## Which biaxial strain in the (100) plane gives Co7W (Pmm2) the density we want

This search looks for the biaxial strain in the (100) plane that gives Co7W (Pmm2) a density of 10.640 g/cm³, within 0.010 g/cm³. All runs use PET-OMat-S in UPET. The available settings are 0, +0.5, +1 and +1.5 %, and no others can be run.

At 0 %, the first calculation gives 10.838 g/cm³. The value so far is too high. Since stretching a crystal usually lowers its density, the next setting to try is +0.5 %, and it gives 10.771 g/cm³. A linear estimate based on the last two runs lands at about +1.48 %. The run at the nearest setting, +1.5 %, gives 10.635 g/cm³. That lands within the tolerance, so we are done after three runs.

For reference, this is the full list of runs, oldest first:

| strain (%) | density (g/cm³) |
|---|---|
| 0 | 10.838 |
| 0.5 | 10.771 |
| 1.5 | 10.635 |